We set out to find which pressure gives AlIr (CsCl type) a volume per atom of 12.7 Å³, within 0.1 Å³, by calculating with r2SCAN in GPAW. The choice is limited, as the calculations can be carried out only at 0, 4, 8, 12 and 16 GPa.

Starting at 0 GPa, we obtain 13.5 Å³.
At this point the value is too high. It is well established that pressure lowers the volume per atom, so 8 GPa is the sensible next step. It gives 13.1 Å³.
If the last two results are joined by a straight line, the target lies at about 16.0 GPa. The nearest setting available, 16 GPa, gives 12.7 Å³.
This falls within the tolerance of the target, and the search ends after three runs.

Below, the runs are listed one by one, in the same order as they were performed.

| pressure (GPa) | volume per atom (Å³) |
|---|---|
| 0 | 13.5 |
| 8 | 13.1 |
| 16 | 12.7 |